Which of 8 crystals that contain barium has an effective electron mass of 0.32 mₑ within 0.01 mₑ is determined by PBE calculations in FLEUR MaX-R8.1, one candidate at a time. The underlying structures come from a prior relaxation with PBEsol.

The table lists the minimum direct gap of the candidates, taken from earlier calculations.

```json
[
  {"candidate": "BaLiTeF", "structure": "P4/nmm", "minimum direct gap (eV)": 2.65},
  {"candidate": "BaMg2As2", "structure": "P-3m1", "minimum direct gap (eV)": 1.57},
  {"candidate": "CsBaI3", "structure": "cubic perovskite", "minimum direct gap (eV)": 3.76},
  {"candidate": "BaMg2Sb2", "structure": "P-3m1", "minimum direct gap (eV)": 1.55},
  {"candidate": "BaO", "structure": "rock salt", "minimum direct gap (eV)": 2.03},
  {"candidate": "BaMg2P2", "structure": "P-3m1", "minimum direct gap (eV)": 1.79},
  {"candidate": "BaTe", "structure": "rock salt", "minimum direct gap (eV)": 1.93},
  {"candidate": "Ba2ZrPbO6", "structure": "Fm-3m", "minimum direct gap (eV)": 2.44}
]
```

Earlier results for crystals that contain barium show that those with a larger minimum direct gap mostly have a larger effective electron mass, which guides the choice. BaTe comes first and gives 0.37 mₑ. The result is too high. Next is BaMg2Sb2, whose minimum direct gap is smaller (1.55 eV), giving 0.32 mₑ. The result meets the target of 0.32 mₑ within tolerance, and the search ends with this crystal after two runs.